### The volume per atom as a criterion for choosing among crystals of space group Cmc2_1

Among 11 crystals of space group Cmc2_1, one with a volume per atom of 11.03 Å³, within 0.20 Å³, is wanted. Calculations with PBE+U in VASP 6.6.1 treat one candidate at a time.

For each candidate, the mean atomic mass is known in advance, as listed below.

| candidate | mean atomic mass (u) |
|---|---|
| Mn2BiAsO6 | 49 |
| V3Zn2CoO8 | 34 |
| Cr3FeO6 | 31 |
| Lu3NiO6 | 68 |
| LaTbFeO4 | 60 |
| SrNb2Co2O9 | 38 |
| Mn2BiSb2O7 | 56 |
| V3MnNi2O9 | 31 |
| BaMnFeO4 | 45 |
| SrLuNi4O7 | 47 |
| CrBi2O5 | 69 |

Earlier results for crystals of space group Cmc2_1 show that those with a higher mean atomic mass mostly have a larger volume per atom. This trend guides the choice of the next candidate.

For CrBi2O5, the first candidate, the calculation yields 15.25 Å³. The next candidate, SrNb2Co2O9, has a lower mean atomic mass of 38 u, since the last result was too high. It gives 13.19 Å³. Too high a result points to a crystal with a lower mean atomic mass. The choice is V3MnNi2O9, with 31 u. It yields 10.57 Å³. The value lies below the target. A higher mean atomic mass is called for, and V3Zn2CoO8, at 34 u, gives 11.09 Å³. This value is close enough to the target of 11.03 Å³. The search among the crystals ends here.